Using the biaxial strain in the (100) plane to bring the volume per atom of PtW (Pmma) to a wanted value

Using GPAW and PBE, we search for the biaxial strain in the (100) plane at which PtW (Pmma) reaches a volume per atom of 14.851 Å³ within 0.030 Å³. Calculations are available only at the following settings: -3, -2, -1 and 0 %.

To start, we try 0 %, which gives 15.517 Å³. So far the result is too high. We know that stretching a crystal usually gives it more volume. Following that, the next run uses -1 % and yields 15.297 Å³.

A straight line through the last two runs reaches the target at about -3.0 %. The nearest available setting is -3 %, which gives 14.857 Å³. This is within the tolerance, so the search ends.